### Screening crystals of space group P-6m2 for a target Debye temperature

Which of 11 crystals of space group P-6m2 has a Debye temperature of 197.69 K, within 20.00 K? Candidates are calculated one at a time with PET-OMat-S in UPET.

The following mean nearest-neighbour distances come from earlier calculations on the candidates.

```
candidate   mean nearest-neighbour distance (Å)
Ta4VN5                                     2.20
MgCd3                                      3.08
AlWC2                                      2.03
NbCrC2                                     2.12
TiCo6W                                     2.49
InCu2Sn                                    2.62
TiTa2Nb2N5                                 2.22
Ti4AlSiC2                                  2.28
WMoN2                                      2.18
La7Sc                                      3.62
Y2MgS4                                     2.53
```

Among crystals of space group P-6m2, earlier results show that a larger mean nearest-neighbour distance mostly goes with a lower Debye temperature. This guides the choice of candidates. Starting with TiTa2Nb2N5, the result is 668.91 K. This is too high, so the next candidate has a larger mean nearest-neighbour distance: MgCd3, with 3.08 Å. It gives 124.93 K. Next, with a smaller mean nearest-neighbour distance: InCu2Sn (2.62 Å), giving 205.22 K. This crystal is the one sought, and the search ends.